The task here is to find the share of Pb replaced by Sb that brings the volume per atom of MnCo2Pb (Heusler) to 13.355 Å³, with a tolerance of 0.040 Å³. The answer comes from calculations with r2SCAN using VASP. Calculations are available only at the following settings: 0, 25, 50, 75 and 100 %.

At 50 %, the first calculation gives 13.625 Å³.

Too high, then. One result alone does not show the direction, so the next run is at 75 %. The result is 13.462 Å³.

A linear estimate from the last two runs puts the target at about 91 %. The nearest setting we can use is 100 %, and it gives 13.335 Å³.

With this, the target of 13.355 Å³ is met within the tolerance, and the search is complete.

The table below lists all of these runs in the order in which they were made.

```
share replaced (%)  volume per atom (Å³)
50                                13.625
75                                13.462
100                               13.335
```